To locate the pressure at which Sc2SiGeO7 (Cm) attains a minimum direct gap of 7.681 eV within 0.020 eV, we performed PBE0 calculations in VASP 6.6.1 at several settings. The structures used here were not relaxed in the present calculations but had previously been relaxed with PBE. Within the present set of calculations, the setting can take only the values 0, 4, 8 and 12 GPa, and values in between are not accessible.

Starting at 0 GPa, we obtain 7.274 eV. The extreme setting used in the first run produced a value that was too low, which leaves only one side of the range open. The run with 4 GPa follows and gives 7.393 eV. From a straight line through the last two points, the target should lie at about 13.7 GPa. The closest setting that can be used is 12 GPa, which yields 7.668 eV. Since this falls inside the tolerance, the search ends, after three runs in total.